Question: at which strain along [0001] under uniaxial stress does the minimum optical phonon frequency of LiVO2 (R-3m) reach 296.1 cm⁻¹, within 1.0 cm⁻¹? Answered by calculations with PBEsol in VASP. Available settings for the runs: -3, -2, -1 and 0 %. No other values can be run.

Initial setting −1 %. Result: 287.5 cm⁻¹. With the value too low and only one run so far, the next run is at 0 %. It gives 278.6 cm⁻¹. Straight-line estimate: −2.0 %. Next run at the nearest available setting, −2 %. Result 296.2 cm⁻¹. The target was 296.1 cm⁻¹, and this result is within tolerance. Done.